## Finding the biaxial strain in the (0001) plane that gives InTe (P6_3/mmc) the mean nearest-neighbour distance we want

To find the biaxial strain in the (0001) plane at which the mean nearest-neighbour distance of InTe (P6_3/mmc) comes to 2.807 Å (within 0.001 Å), I did a series of PET-MAD-S 1.6+D3(BJ) calculations with UPET. For the setting itself, the options are limited to -3.6, -2.4, -1.2 and 0 %.

The first run, at −3.6 %, gave 2.790 Å.

With the current value too low, and given that stretching a crystal usually moves its atoms apart, the sensible next step was −1.2 %. It produced 2.807 Å. With that, the target of 2.807 Å is met within the tolerance, and the search is done.